The question was which of these 9 films that contain tin has a surface energy of 0.237 J/m², give or take 0.030 J/m². I ran the candidates one by one with SevenNet-0 in SevenNet. Earlier calculations give the mean nearest-neighbour distance for each candidate:

| candidate | crystal structure | film | mean nearest-neighbour distance (Å) |
|---|---|---|---|
| SnS(010) | Pnma | 6.0 Å | 2.5191 |
| Ni3CuSn2(11-20) | P-6m2 | 6.5 Å | 2.5168 |
| GeSn2Te2Se(010) | P2_1/m | 6.5 Å | 2.7828 |
| Sn3PbO8(100) | Cmmm | 10.2 Å | 2.0677 |
| Li2Au3Sn(010) | C2/m | 4.2 Å | 2.6948 |
| Ni3Sn4(001) | C2/m | 15.0 Å | 2.5741 |
| SnSiO4(001) | P-42_1m | 11.9 Å | 1.8545 |
| GeSnO4(010) | Cmmm | 10.0 Å | 1.9574 |
| TiSnO4(100) | I-4m2 | 7.6 Å | 1.9323 |

Earlier results help here. For films that contain tin, those with a larger mean nearest-neighbour distance mostly show a lower surface energy. So the mean nearest-neighbour distance guides the search.

TiSnO4(100) came first, with a result of 0.566 J/m².

That is too high, so I picked a crystal with a larger mean nearest-neighbour distance: Sn3PbO8(100), at 2.0677 Å. It gave 0.898 J/m².

The rule of thumb failed for Sn3PbO8(100). Its result moved away from the target, so mean nearest-neighbour distance doesn't decide everything. The search went on. Since the result was too high, we chose Ni3CuSn2(11-20), with a larger mean nearest-neighbour distance of 2.5168 Å. It gave 0.632 J/m².

Too high. Next was GeSn2Te2Se(010), with a larger mean nearest-neighbour distance of 2.7828 Å. The result was 0.231 J/m².

That matches 0.237 J/m² within the tolerance. This is the one. It took four runs.